At what biaxial strain in the (11-20) plane does the volume per atom of Al5Ga3As8 (P3m1) come to 22.20 Å³, within 0.06 Å³? To find out, calculations were run with GFN1-xTB in tblite 0.8.0. Calculations are available only at the settings -2.4, -1.2, 0, +1.2 and +2.4 %.

The initial run is made at 0 % and gives 22.51 Å³. The value so far is too high. Since stretching a crystal usually gives it more volume, the next run used −1.2 %, which gave 22.19 Å³. That result is within the tolerance, and the search is complete after two runs.